Adjustment of the volume per atom of WMoSi2Ge2 (Cm) by variation of the biaxial strain in the (001) plane

It is to be determined at which biaxial strain in the (001) plane a volume per atom of 14.02 Å³ ± 0.05 Å³ is obtained for WMoSi2Ge2 (Cm). PET-OMat-S calculations are run in UPET for this. No settings other than -2, -1, 0, +1 and +2 % are accessible for the runs.

A starting run at 0 % yields 14.49 Å³. It is known that stretching a crystal usually gives it more volume. With the current value too high, the search was therefore moved to -2 %, which gave 14.02 Å³. With this, the target of 14.02 Å³ is met within the tolerance, and the search is ended.